Calculations with PBE in VASP 6.6.1 are used to identify which of 13 crystals that contain aluminium has a formation energy of −1.56 eV/atom, to within 0.04 eV/atom. They are done one candidate at a time. The following table gives the volume per atom of the candidates, as obtained in earlier calculations.

| candidate | structure | volume per atom (Å³) |
|---|---|---|
| Sc2Al3Fe4B3 | Cmcm | 12.4 |
| Zr2Al3C4 | P6_3/mmc | 12.1 |
| Al6GaBN8 | Cm | 10.2 |
| AlGa3SbAs3 | R3m | 25.2 |
| Y2Al2SiGe | Amm2 | 20.1 |
| Al5SbAs3P | Imm2 | 24.2 |
| LaZn2Al2 | P-3m1 | 22.9 |
| Hf6AlC7 | R-3m | 12.2 |
| Al2GaP3 | Cc | 20.9 |
| AlFe2BiO6 | R3 | 11.3 |
| AlPtIrAs | Pmn2_1 | 16.2 |
| Al3Ag | R-3m | 16.8 |
| LaAlGe | P-6m2 | 23.7 |

Since earlier results for crystals that contain aluminium show that a larger volume per atom mostly comes with a higher formation energy, the candidates are chosen with this in mind. The first candidate is Y2Al2SiGe, and its formation energy comes out as −0.66 eV/atom. The result exceeds the target. The next candidate therefore has a smaller volume per atom: AlFe2BiO6 (11.3 Å³), which gives −1.59 eV/atom. The target is met by AlFe2BiO6, which gives −1.59 eV/atom.